# Finding the pressure that gives ReMoS4 (R3m) the wanted lattice parameter a

At which pressure does the lattice parameter a of ReMoS4 (R3m) reach 3.116 Å, within 0.002 Å? To answer this I ran calculations with PBE+D3(BJ) in VASP. Please keep in mind that the runs are restricted to 0, 1.5, 3 and 4.5 GPa.

At 0 GPa, the first calculation gave 3.150 Å. It is known that pressure usually shortens the lattice parameters. As the value was too high, the next run used 1.5 GPa, and the result was 3.131 Å.

A linear estimate based on the last two runs gives about 2.7 GPa, so I took the nearest available setting, 3 GPa. It gave 3.115 Å. With this result the target is met within the tolerance, after three runs.